Aim: among 13 films that contain tellurium, find one with an electron affinity of 3.62 eV, within 0.03 eV. Candidates are calculated one by one with PW91 in GPAW 26.7.0. Crystal structures were relaxed with PBE before these calculations. Values of band gap for the candidates come from earlier calculations and are given below.

| candidate | crystal structure | film | band gap (eV) |
|---|---|---|---|
| Sc2GeTe2Se2(100) | Imm2 | 8.5 Å | 0.565 |
| K6Au6Ge3Te4Se8(010) | – | 10 Å, Te at the surface | 1.304 |
| ZnCd3Te2Se2(010) | Cm | 11.1 Å | 1.282 |
| Pb3TeSe2(100) | Immm | 4.5 Å | 1.199 |
| Sb4Te3S3(010) | C2/m | 8.2 Å | 1.252 |
| ZnTe(10-10) | wurtzite | 7.5 Å | 1.715 |
| Zn2TeSe(11-20) | R3m | 8.4 Å | 1.653 |
| CdTe(10-10) | wurtzite | 16.1 Å | 1.093 |
| MgZnCd2Te4(010) | Cm | 11.5 Å | 1.570 |
| MgTe(10-10) | wurtzite | 4.0 Å | 2.846 |
| Ge2SnTe2S(010) | Cm | 8.4 Å | 0.803 |
| PbTe(110) | rock salt | 18.6 Å | 0.788 |
| MgZnTe2(11-20) | P3m1 | 11.2 Å | 2.015 |

Earlier results suggest a rule for films that contain tellurium. Those with a larger band gap mostly show a smaller electron affinity, and the next candidate is picked accordingly. The search starts with K6Au6Ge3Te4Se8(010), whose electron affinity comes out at 3.68 eV. Above the target, so the search moves to a larger band gap. MgZnCd2Te4(010), with 1.570 eV, gives 3.85 eV. MgZnCd2Te4(010) does not follow the guide: its result is further off. Band gap alone does not decide the matter, and the search continues. Since the value is too high, MgZnTe2(11-20) is chosen for its larger band gap of 2.015 eV. Its result is 3.57 eV. A straight line through the two latest results meets the target at a band gap of about 1.936 eV. ZnTe(10-10) (1.715 eV) is the nearest still untried, and it gives 3.61 eV. That result meets the target of 3.62 eV, and the search stops after four runs.